This section looks for the pressure at which Mn2NiAuSb2 (R3m) has a mean nearest-neighbour distance of 2.5344 Å. A deviation of 0.0030 Å is allowed. The calculations use PBEsol in the unnamed code. The set of possible settings is 0, 2, 4, 6 and 8 GPa, and no others can be run.

A first run is made at 0 GPa. It gives 2.5499 Å. So far the result is too high. Since pressure usually brings the atoms closer together, the next setting should be 4 GPa. The run with 4 GPa gives 2.5196 Å.

I drew a straight line through the last two results. It meets the target at about 2.0 GPa. The nearest setting is 2 GPa, which gives 2.5341 Å. This result is within the tolerance of the target. The search ends here.